### A screen of crystals that contain beryllium for a chosen volume per atom

The task was to find a crystal with a volume per atom of 10.4 Å³, within 0.6 Å³, among 10 crystals that contain beryllium. Calculations used r2SCAN+rVV10 in the unnamed plane-wave code, one crystal after another. For each candidate, the mean atomic mass was known in advance. The table gives it.

| candidate | structure | mean atomic mass (u) |
|---|---|---|
| YBeCl5 | P4/mmm | 39 |
| Be2C | antifluorite | 10 |
| Be2As3P | Cm | 46 |
| BeGeSb2 | Pmn2_1 | 81 |
| BeS | zinc blende | 21 |
| Be2TeSe4 | I4/mmm | 66 |
| Be2As3P | R-3m | 46 |
| BePb2P2 | R-3m | 97 |
| Be2Sb3P | Cm | 69 |
| BeI2 | Ibam | 88 |

For crystals that contain beryllium, earlier data linked mean atomic mass and volume per atom. A higher mean atomic mass mostly came with a larger volume per atom. That guided which candidate we tried.

First came BeI2. Its volume per atom was 34.0 Å³.

This was too high. We picked Be2C, with a lower mean atomic mass of 10 u. The result was 6.7 Å³.

From the last two results, a straight line pointed to a mean atomic mass near 21 u. We took BeS, whose mean atomic mass was 21 u. It gave 14.3 Å³.

The search ended without a match. The results so far and the search rule put the wanted mean atomic mass between 10 u and 21 u. No untried candidate lay in that range. The closest result was that of Be2C, at 6.7 Å³.